Finding the pressure that gives Sb2TeS2 (I4/mmm) the wanted maximum zone-centre phonon frequency without LO shift

The question is at which pressure the maximum zone-centre phonon frequency without LO shift of Sb2TeS2 (I4/mmm) reaches 268 cm⁻¹, within 2 cm⁻¹. We answer it with PET-OMat-S calculations in UPET. We can only run the calculation at a fixed set of settings, namely 0, 2, 4 and 8 GPa.

So first we try 8 GPa. That gives 308 cm⁻¹.

So the opening run was at the edge of the range, and it gave too high a value. There is no room to go further out, which means every remaining candidate is on one side. We take 2 GPa next and get 279 cm⁻¹.

If we draw a straight line through the last two runs, it reaches the target at about −0.3 GPa. The nearest setting we can use is 0 GPa, and that gives 267 cm⁻¹.

This is close enough to the target of 268 cm⁻¹, and we can stop.